# The biaxial strain in the (001) plane at which BaSn2PbO6 (Amm2) reaches a chosen volume per atom

The task was to determine the biaxial strain in the (001) plane that brings the volume per atom of BaSn2PbO6 (Amm2) to 14.020 Å³ within 0.020 Å³. I used r2SCAN in the unnamed plane-wave code for this. As it stands, we can compute results at -1, -0.5, 0, +0.5 and +1 % and at no other settings.

I began at 0 %, which gave 13.921 Å³. With the result too low, I relied on the fact that stretching a crystal usually gives it more volume. That points towards +0.5 %, which gave 14.015 Å³. With this result the target is met within the tolerance, after two runs.